## A search for a target density of Si2Sn (Cm) by adjusting the share of Si replaced by Ge

The aim is to find the share of Si replaced by Ge at which the density of Si2Sn (Cm) reaches 5.06 g/cm³, within 0.07 g/cm³. Calculations with PBE+D3(BJ) in CP2K are used to answer this. At settings other than 0, 12.5, 62.5, 75 and 100 %, no runs could be done.

Starting at 100 % gives a value of 5.37 g/cm³. With the first run at the limit of the range and its value too high, only the settings on the far side were left to try. 62.5 % came next and gave 4.89 g/cm³.

A linear estimate based on the last two runs points to about 76 %. We therefore run at 75 %, the closest available setting, and obtain 5.06 g/cm³. The target is reached at 75 %, where the value is 5.06 g/cm³. The search took three runs.

The following table gives every run from this section in the order of calculation.

| share replaced (%) | density (g/cm³) |
|---|---|
| 100 | 5.37 |
| 62.5 | 4.89 |
| 75 | 5.06 |